Search for the pressure at which GaInSb2 (R3m) reaches a target lattice parameter a

This section describes a search for the pressure that brings the lattice parameter a of GaInSb2 (R3m) to 4.414 Å, with a tolerance of 0.005 Å. All runs use LDA in SIESTA. The available settings are limited to 0, 1, 2 and 4 GPa, and no runs are possible at other values.

The search is started at 2 GPa, where 4.389 Å is found. So far the result is too low. It is known that pressure usually shortens the lattice parameters. The search is therefore moved to 0 GPa, and 4.444 Å is obtained. A linear estimate places the target at about 1.1 GPa. Since 1 GPa is the nearest setting available, the next run is made there, with a result of 4.415 Å. This is within the tolerance around the target of 4.414 Å, and the search is ended after three runs.